## Finding the biaxial strain in the (001) plane that gives ZrNbN2 (P4/mmm) a chosen volume per atom

Which biaxial strain in the (001) plane gives ZrNbN2 (P4/mmm) a volume per atom of 11.068 Å³? A deviation of up to 0.040 Å³ is accepted. The volume per atom is calculated with PBEsol in GPAW. The choice of setting is limited to -4.5, -3, -1.5 and 0 %.

At -3 %, the result is 10.533 Å³. Current value: too low. Because stretching a crystal usually gives it more volume, we move to -1.5 %. Result: 10.797 Å³. Assuming a straight line through the last two runs, the target falls at about 0.0 %. The nearest setting, 0 %, gives 11.062 Å³. Close enough to the target of 11.068 Å³. The search ends after three runs.